## Picking one of the crystals of space group Fd-3m that contain oxygen by its band gap

Task: which of 9 crystals of space group Fd-3m that contain oxygen has a band gap of 3.77 eV, within 0.20 eV? We calculate the band gap with LAK in VASP, one candidate at a time.

For each candidate, the volume per atom is known from earlier work. Here are the values.

| candidate | volume per atom (Å³) |
|---|---|
| LiTaO3 | 14.044 |
| Ru2Bi2O7 | 12.821 |
| GeO2 | 20.894 |
| RbAlO2 | 16.219 |
| Rh2Bi2O7 | 12.788 |
| NaTaO3 | 14.302 |
| KTaO3 | 15.057 |
| Sn2Bi2O7 | 13.925 |
| TiO2 | 24.801 |

Among crystals of space group Fd-3m that contain oxygen, the band gap is mostly larger where the volume per atom is larger. This is known from earlier results. We choose candidates with it in mind.

First we calculate Rh2Bi2O7. Its band gap is 0.00 eV.

This is too low. So we pick a crystal with a larger volume per atom: GeO2, with 20.894 Å³. It gives 3.83 eV.

So this crystal is the one we wanted. We stop.